The task in this entry is to find the biaxial strain in the (001) plane at which the mean nearest-neighbour distance of MgZn3O4 (Cc) comes to 1.959 Å, with a tolerance of 0.001 Å. I use rigid-ion Morse in LAMMPS 22 Jul 2025. Calculations can be done at -3, -2, -1 and 0 % and at no other settings.

The first run, at -2 %, gives 1.955 Å. With the value too low at this point, I use the fact that stretching a crystal usually moves its atoms apart. Accordingly I run 0 % next, which gives 1.963 Å.

From the last two runs, a straight line points to about -1.0 %. At -1 %, the nearest available setting, the result is 1.959 Å. This is within the tolerance, so I stop here.